This section finds the pressure at which NbO2 (rutile) has a mean nearest-neighbour distance of 2.0065 Å, within 0.0010 Å. The runs use SevenNet-l3i5 in SevenNet. Runs are available only at 0, 2, 4, 6 and 8 GPa.

A first run is made at 0 GPa. The result is 2.0283 Å. The result so far is too high. Since pressure usually brings the atoms closer together, the next setting is 2 GPa. It gives 2.0214 Å. By a linear estimate from the last two runs, the target lies at about 6.3 GPa. The next run is at 6 GPa, the closest setting. It gives 2.0088 Å. This is closer, but still short of the target. The next run goes on to 8 GPa. It gives 2.0029 Å. Neither 6 GPa nor 8 GPa reaches 2.0065 Å within the tolerance, though the target lies between their results. These two settings are neighbours, so no setting fits. Of the two, 6 GPa is closer, with 2.0088 Å. A straight line through both results meets the target near 6.8 GPa.